Selecting from crystals that contain gallium by formation energy

The target is a formation energy of −0.36 eV/atom within 0.03 eV/atom. Candidates are 14 crystals that contain gallium, calculated successively with PET-OMat-S+D3(BJ) in UPET.

Each candidate's volume per atom, taken from earlier calculations, is listed in the table.

```
candidate,volume per atom (Å³)
Ga5InSb6 (P3m1),29.856
AlGa2InS6 (R3),18.760
AlGaIn3Sb5 (Cm),32.446
GaAs (zinc blende),22.968
Sr2CaGa3Sn3H3 (R3),20.804
Ga3Te2Se (Cm),28.237
Ga7InTe3Se5 (P3m1),27.030
Ga5Sb2AsP2 (P1),23.840
GaTlTeSe (P3m1),30.119
GaIn3Sb4 (P-43m),33.436
Ga2AsP (R3m),21.524
AlGaInAs3 (Cm),24.638
Ga3InS4 (P3m1),22.544
AlGa3In4Se6S2 (P3m1),25.987
```

For crystals that contain gallium, earlier results link a larger volume per atom mostly to a higher formation energy. This guides the selection.

1. We start with GaTlTeSe, whose formation energy comes out as −0.22 eV/atom.
2. This is too high, so a crystal with a smaller volume per atom follows: Ga7InTe3Se5 (27.030 Å³), giving −0.42 eV/atom.
3. A straight line through the last two results puts the target at a volume per atom of about 27.957 Å³. Of the remaining candidates, Ga3Te2Se (28.237 Å³) comes nearest and gives −0.38 eV/atom.

With this result, the crystal matching −0.36 eV/atom is found.